Which of 11 crystals of space group Cm has a band gap of 3.5 eV, within 0.2 eV? To find out, I calculated the band gap of the candidates one at a time with PBEsol in ABINIT. From earlier calculations, the formation energy of every candidate is already known. The values are as follows.

| candidate | formation energy (eV/atom) |
|---|---|
| Al6PN5 | -1.18 |
| GaInN2 | -0.27 |
| Y2HfTiO7 | -3.48 |
| Al4GaInN6 | -1.07 |
| Ga5SbAs2P4 | -0.19 |
| Al2GaPN2 | -0.79 |
| Cs3RbSe6 | -0.82 |
| KPH2SeO3 | -1.53 |
| GaAlSb2 | -0.12 |
| Al3Ga3Sb2P4 | -0.34 |
| Al3Ga3Sb5P | -0.15 |

For crystals of space group Cm, earlier results indicate that the band gap is mostly smaller where the formation energy is higher. The choice of candidates followed this.

For GaAlSb2, the first candidate, the result was 0.5 eV.

This value is too low. A lower formation energy was called for, so I chose KPH2SeO3, at -1.53 eV/atom, which gave 3.9 eV.

A straight line through the last two results puts the target at a formation energy of about -1.36 eV/atom. Of the candidates left, Al6PN5 comes nearest, at -1.18 eV/atom, and it gave 0.5 eV.

I regret that the search ended without finding a crystal that meets the requirement. By the rule that guided it and by the results obtained, the formation energy of the wanted crystal should fall between -1.53 eV/atom and -1.18 eV/atom. No untried candidate lies in that interval. Of all the crystals computed, KPH2SeO3 came closest, with 3.9 eV.